# Crystals of space group R-3m that contain chlorine: looking for a chosen minimum optical phonon frequency

We look for a crystal with a minimum optical phonon frequency of 75 cm⁻¹, give or take 4 cm⁻¹, among 16 crystals of space group R-3m that contain chlorine. The minimum optical phonon frequency is computed for one candidate after another, with PBEsol in VASP 6.6.1.

Below is the bulk modulus of each candidate, as found in earlier calculations.

| candidate | bulk modulus (GPa) |
|---|---|
| Ca2AsCl | 35.68 |
| K4BrCl3 | 17.74 |
| CsLaCl4 | 23.77 |
| RbICl2 | 11.69 |
| Ba2NCl | 46.12 |
| In2BrCl | 21.87 |
| Ba2CuClO2 | 48.28 |
| Ca2NCl | 64.30 |
| Ba2AuClO2 | 47.12 |
| K5ICl4 | 16.99 |
| Li2HCl | 32.93 |
| KICl2 | 11.28 |
| Na2HCl | 23.44 |
| Ba2AsCl | 28.33 |
| Na4TlBrCl4 | 24.48 |
| Ba2SbCl | 22.64 |

To pick the next candidate, it helps that in earlier results for crystals of space group R-3m that contain chlorine, those with a higher bulk modulus mostly had a higher minimum optical phonon frequency. The search begins with Ca2AsCl. Its minimum optical phonon frequency is 84 cm⁻¹. The value lies above the target, and Li2HCl, whose bulk modulus of 32.93 GPa is lower, is tried next. The result is 222 cm⁻¹. This time the rule of thumb did not hold: Li2HCl took us further from the target. So the bulk modulus is not all that matters here. The search goes on. Being too high, this points towards a lower bulk modulus. The candidate KICl2, with a bulk modulus of 11.28 GPa, gives 19 cm⁻¹. A linear estimate based on the last two results gives a bulk modulus of roughly 17.25 GPa. Among those left, K5ICl4 is closest at 16.99 GPa. Its result is 39 cm⁻¹. The linear estimate from the last two results is a bulk modulus of about 27.27 GPa. We take Ba2AsCl, at 28.33 GPa the nearest one left, and get 74 cm⁻¹. That fits the target of 75 cm⁻¹, so this crystal is the answer.